Data on ZnO (zinc blende): biaxial strain in the (001) plane and the resulting volume per atom

At which biaxial strain in the (001) plane does the volume per atom of ZnO (zinc blende) come to 12.34 Å³, within 0.01 Å³? Calculations with PET-OMat-S in UPET are used to answer this. Calculations are available only at the following settings: -0.75, 0, +0.75 and +1.5 %.

The search begins at 0 %, which gives 12.40 Å³.

Because stretching a crystal usually gives it more volume, a value that is too high points the search towards -0.75 %, where the result is 12.34 Å³.

This value is acceptable, being within the tolerance, and the search concludes with two runs in all.